### Crystals of space group P6_3/mmc: selection of a candidate by maximum zone-centre phonon frequency without LO shift

The task is to identify which of 9 crystals of space group P6_3/mmc has a maximum zone-centre phonon frequency without LO shift of 636.6 cm⁻¹, within 20.0 cm⁻¹. The maximum zone-centre phonon frequency without LO shift is calculated with PBE+D3(BJ) in CP2K, one candidate at a time.

The following table gives the known mean atomic mass for every candidate.

```
candidate  mean atomic mass (u)
SrSnTe3                  117.83
InSe                      96.90
SrSnSe3                   88.65
AlInSe3                   75.74
InS                       73.44
InCuO2                    52.59
GaSe                      74.35
GaInO3                    46.51
InTe                     121.21
```

The choice of candidates is guided by earlier results for crystals of space group P6_3/mmc, in which a higher mean atomic mass mostly accompanies a lower maximum zone-centre phonon frequency without LO shift.

For InS, the first candidate, the maximum zone-centre phonon frequency without LO shift comes out as 290.6 cm⁻¹. Since the result is too low, the search moves to a lower mean atomic mass. The candidate GaInO3, whose mean atomic mass is 46.51 u, gives 645.9 cm⁻¹. This crystal therefore meets the target of 636.6 cm⁻¹, and the search concludes after two runs.